In this example we search among 12 crystals that contain antimony. The goal is a band gap of 0.502 eV, within 0.100 eV. We run rSCAN calculations in VASP, one candidate after another. Before these calculations, the structures were relaxed. The method used for that step was r2SCAN.

We already know the mean atomic mass of each candidate. They are shown in the table below.

```json
[
  {"candidate": "Al2Ga3Sb4As", "structure": "Imm2", "mean atomic mass (u)": 82.5},
  {"candidate": "Al8In2Sb4AsP5", "structure": "Cm", "mean atomic mass (u)": 58.1},
  {"candidate": "Zn2Sn2Sb3P", "structure": "C2", "mean atomic mass (u)": 95.6},
  {"candidate": "GeSb2Se4", "structure": "I-4m2", "mean atomic mass (u)": 90.3},
  {"candidate": "ScPb2SbO6", "structure": "Fm-3m", "mean atomic mass (u)": 67.7},
  {"candidate": "Rb2NaSbCl6", "structure": "Fm-3m", "mean atomic mass (u)": 52.8},
  {"candidate": "GaGe2SbTe5", "structure": "Cm", "mean atomic mass (u)": 108.3},
  {"candidate": "Al2Ga4Sb3N3", "structure": "Cm", "mean atomic mass (u)": 61.7},
  {"candidate": "AlIn5SbAs3P2", "structure": "P1", "mean atomic mass (u)": 84.1},
  {"candidate": "In7Sb3P4", "structure": "R3m", "mean atomic mass (u)": 92.4},
  {"candidate": "GeSnSb4Te8", "structure": "P2/m", "mean atomic mass (u)": 121.4},
  {"candidate": "Al3Sb2As", "structure": "Imm2", "mean atomic mass (u)": 66.6}
]
```

We can use earlier results for crystals that contain antimony. In these, a higher mean atomic mass usually comes with a smaller band gap. So the mean atomic mass helps us choose. Let us begin with Zn2Sn2Sb3P. Its band gap is 0.227 eV. The result is below what we want. We turn to GeSb2Se4, which has a lower mean atomic mass of 90.3 u. Its calculation gives 0.000 eV. This step did not help. The result for GeSb2Se4 went the wrong way. The mean atomic mass is only a rough guide. So we keep searching. To bring the value up toward the target, AlIn5SbAs3P2 was taken next for its lower mean atomic mass of 84.1 u. The result was 0.518 eV. That is a match. The crystal meets the target of 0.502 eV, and the search ends after three runs.